Among 13 films with (11-20) faces, one is sought whose surface energy equals 1.93 J/m² to within 0.08 J/m². Candidates are calculated in turn with PET-OMat-S, using UPET. Listed below is the mean nearest-neighbour distance of each candidate, as found in earlier calculations.

```
candidate          crystal structure    film  mean nearest-neighbour distance (Å)
FeCoNi(11-20)                   P3m1   4.0 Å                                 2.35
Al4CoRh(11-20)                  R-3m   8.1 Å                                 2.41
HfP(11-20)                  P6_3/mmc   9.1 Å                                 2.53
GaInBiAs(11-20)                  R3m   6.6 Å                                 2.61
GaAlN2(11-20)                   P3m1   9.4 Å                                 1.88
Al4InP5(11-20)                   R3m   7.8 Å                                 2.37
CdTe(11-20)                 wurtzite  11.7 Å                                 2.82
GeSn2Te2Se(11-20)               P3m1   4.3 Å                                 2.80
TaAlSiC(11-20)                   R3m   9.2 Å                                 2.16
CdHgSeS(11-20)                  P3m1   4.2 Å                                 2.52
Si7C(11-20)                      R3m   9.1 Å                                 2.17
CoPt(11-20)                     R-3m   4.1 Å                                 2.53
WN(11-20)                    WC type  10.0 Å                                 2.16
```

Within films with (11-20) faces, earlier calculations show that a lower surface energy mostly accompanies a larger mean nearest-neighbour distance. Candidates are chosen with this in mind.

The first candidate is CdHgSeS(11-20), for which the surface energy comes out as 0.15 J/m². The value lies below the target. The search therefore turns to GaAlN2(11-20), whose mean nearest-neighbour distance of 1.88 Å is smaller, and obtains 1.95 J/m². Its value lies within the tolerance, and this crystal is accordingly the one that was sought. The search required two runs.